We searched for the biaxial strain in the (001) plane that brings the volume per atom of PtRu (P4/mmm) to 14.658 Å³ within 0.020 Å³, calculating each setting with r2SCAN in GPAW. The available runs are restricted to -1.6, -0.8, 0, +0.8 and +1.6 %, and intermediate settings were not computed.

We started at 0 %, which gives 14.431 Å³. It is known that stretching a crystal usually gives it more volume. As the value so far is too low, the search turned to +1.6 %, where the result was 14.649 Å³. That is close enough to the target, 14.658 Å³, and the search stops here after two runs.